The question is at which pressure the maximum atomic spin moment of CaMn2AsP (P3m1) reaches 4.02 μB, within 0.01 μB. I answer it with r2SCAN+rVV10 calculations in VASP. I can run the calculation at 0, 2, 4 and 8 GPa and at no other setting.

At 0 GPa the result is 4.06 μB. The first run was at the end of the setting range, and its value was too high. With only one direction left, I moved to 2 GPa, which gave 4.01 μB. That is within tolerance, so I stopped there. Exactly 4.02 μB would need about 1.60 GPa, interpolated between the runs.